Search for the biaxial strain in the (10-10) plane at which SiGe (wurtzite) reaches a target mean nearest-neighbour distance

Sought: the biaxial strain in the (10-10) plane at which SiGe (wurtzite) has a mean nearest-neighbour distance of 2.436 Å, within 0.001 Å. Calculated with PBE in CP2K 2026.2. No settings other than 0, +0.8, +1.6 and +2.4 % are available for runs.

First run at 0 %: 2.426 Å. The value so far is too low. Since stretching a crystal usually moves its atoms apart, the next run uses +0.8 %, which gives 2.429 Å. The last two runs, joined by a straight line, put the target at about +2.67 %. The run at +2.4 %, nearest available, gives 2.435 Å. This is within the tolerance. The search is complete after three runs.